# Finding the pressure that gives Si3SnC4 (P-43m) its target mean nearest-neighbour distance

At which pressure does the mean nearest-neighbour distance of Si3SnC4 (P-43m) come to 1.9130 Å, within 0.0020 Å? We answer this with PET-OMat-S runs in UPET 0.3.1. The setup allows runs at 0, 4, 8 and 12 GPa and at no other settings.

First run at 0 GPa: 1.9510 Å. We know that pressure usually brings the atoms closer together. With the value too high, the next setting is 4 GPa, and it returns 1.9371 Å. We fit a straight line to the last two runs, which hits the target near 10.9 GPa. The run at 12 GPa, closest to that, gives 1.9127 Å. This meets the target of 1.9130 Å, so no further runs are needed.